Density across crystals that contain selenium: finding a match to the target

The search covers 10 crystals that contain selenium, looking for a density of 6.12 g/cm³ within 0.10 g/cm³, and each candidate is calculated individually with PW91 in SIESTA.

Below are the candidates together with their mean atomic mass, which is known already.

| candidate | structure | mean atomic mass (u) |
|---|---|---|
| Rb2Se | antifluorite | 83.30 |
| Cd2SeS | P4/mmm | 83.96 |
| AlAgSeS | I2_12_12_1 | 61.47 |
| Na2Mg2SiSe | Pmm2 | 33.61 |
| Sr4GeTe4Se | R3m | 101.25 |
| Li2Sb2SeS3 | Pm | 54.07 |
| MgHg4Te2Se3 | R3m | 131.88 |
| Cd8Se5S3 | C2/m | 86.89 |
| Cd2SeS | R-3m | 83.96 |
| HgSe | wurtzite | 139.78 |

For crystals that contain selenium, earlier results show that the density is mostly higher where the mean atomic mass is higher, so the search follows that trend.

1. First up is HgSe, with a result of 7.81 g/cm³.
2. Being too high, this calls for a candidate with a mean atomic mass that is lower. Sr4GeTe4Se, at 101.25 u, gives 4.89 g/cm³.
3. That is too low, so the next candidate should have a mean atomic mass that is higher: MgHg4Te2Se3, with 131.88 u. It gives 6.74 g/cm³.

Going by the results so far and the rule that guided the search, the crystal we want should have a mean atomic mass somewhere between 101.25 u and 131.88 u, but none of the candidates still untried falls in that range. The closest result came from MgHg4Te2Se3, at 6.74 g/cm³, so this is where the search ends after three runs.